To find which of 10 crystals of space group Pnma has a maximum zone-centre phonon frequency without LO shift of 180.04 cm⁻¹ within 10.00 cm⁻¹, we run rVV10 calculations in the unnamed plane-wave code, one candidate at a time.

The table below summarizes what earlier calculations give for the volume per atom of each candidate.

```
candidate  volume per atom (Å³)
Sn2S3                    24.523
BiSeBr                   30.723
Sb2Se3                   28.858
GeSe                     25.071
HgO                      17.069
BiSBr                    28.162
SnSe                     28.848
BiBrO                    22.640
H4CSN2                   10.548
BiTeBr                   34.306
```

Earlier work on crystals of space group Pnma suggests a helpful rule for them: where the volume per atom is larger, the maximum zone-centre phonon frequency without LO shift is mostly lower. This guides the choice.

1. The first candidate is H4CSN2, with a maximum zone-centre phonon frequency without LO shift of 3431.15 cm⁻¹.
2. Too high, so a larger volume per atom is called for. The next choice is BiSeBr, at 30.723 Å³, and it yields 175.25 cm⁻¹.

That makes it the crystal the search was after, and it ends after two runs.